This search looks for the biaxial strain in the (001) plane that brings the volume per atom of Rb2InAgBr6 (Fm-3m) to 32.99 Å³ within 0.10 Å³, using VASP 6.6.1 with PBEsol. Only the following settings are available for runs: -2.4, -1.2, 0, +1.2 and +2.4 %.

To begin, we calculate at 0 %. The result is 32.00 Å³. Running +1.2 % next gives 32.46 Å³. This setting was chosen because the value was too low and stretching a crystal usually gives it more volume. Going by a straight line through the two latest results, the target should be at roughly +2.6 %. So we take +2.4 %, the nearest available, and obtain 32.99 Å³. That is close enough to 32.99 Å³, and the search ends after three runs.